# Determination of the pressure that sets the volume per atom of HgS (zinc blende)

This search looks for the pressure that gives HgS (zinc blende) a volume per atom of 25.64 Å³, allowing 0.08 Å³. All runs are done in SevenNet with SevenNet-0. Runs are possible only at the following settings: 0, 1, 2 and 3 GPa.

At 0 GPa, the first calculation yields 27.14 Å³. 2 GPa is chosen next because the value so far is too high and pressure lowers the volume per atom. It gives 26.08 Å³. The last two runs define a straight line that meets the target at about 2.8 GPa. At 3 GPa, the nearest setting available, the result is 25.64 Å³. The value is within the tolerance. The search ends.